Using PET-OMAD-S in UPET 0.3.1, I look for the pressure at which Ta (bcc) reaches a Debye temperature of 183.19 K, within 1.00 K. Runs are available at 0, 4, 8, 12 and 16 GPa and at no other settings.

The first run, at 0 GPa, gives 159.90 K.

My first run used the setting at one end of the range, and its result came out too low. That leaves only settings on one side, so I ran 8 GPa next, which gives 171.26 K.

A straight line through the last two runs reaches the target at about 16.4 GPa. The nearest available setting is 16 GPa, which gives 183.59 K.

This meets the target within the tolerance, which ends the search after three runs.